Runs with PBEsol in the unnamed plane-wave code are made on 11 crystals of space group I4/mmm that contain platinum, one candidate at a time, to find one with a maximum atomic spin moment of 1.9 μB to within 0.1 μB. The table below gives the mean nearest-neighbour distance of every candidate, taken from earlier calculations.

| candidate | mean nearest-neighbour distance (Å) |
|---|---|
| Fe2NiPt5 | 2.687 |
| Co2NiPt5 | 2.668 |
| MnFeNi2Pt4 | 2.641 |
| MnCo5Pt2 | 2.557 |
| MnFe2Pt5 | 2.703 |
| MnFeNi4Pt2 | 2.572 |
| NiPt2 | 2.589 |
| ZrCo2Pt2 | 2.556 |
| CoPt2 | 2.598 |
| Ni2Pt | 2.492 |
| Fe2CoPt5 | 2.692 |

Earlier results for crystals of space group I4/mmm that contain platinum show that those with a larger mean nearest-neighbour distance mostly have a larger maximum atomic spin moment, which guides the choice here.

We begin with NiPt2. Its maximum atomic spin moment is calculated as 0.8 μB.

The value falls short, so we pick Co2NiPt5, with a larger mean nearest-neighbour distance of 2.668 Å. Result: 1.9 μB.

That matches the target of 1.9 μB. Search closed after two runs.